A target volume per atom of 11.573 Å³, with a tolerance of 0.020 Å³, is set for TiFe3Co2 (Cmmm). The required biaxial strain in the (010) plane is located by calculations with PET-OMat-S in UPET. The available settings are limited to -3, -2, -1 and 0 %.

A first run is made at 0 % and gives 12.024 Å³. Because stretching a crystal usually gives it more volume, and the value so far is too high, the search was moved to -1 %. A value of 11.882 Å³ was found. From a straight line through the two most recent results, the target is expected near -3.2 %. At -3 %, the closest available setting, 11.584 Å³ is obtained. The target of 11.573 Å³ is thereby met within the tolerance. No further runs are needed.

The runs are summarized in the following table in order of execution.

| strain (%) | volume per atom (Å³) |
|---|---|
| 0 | 12.024 |
| -1 | 11.882 |
| -3 | 11.584 |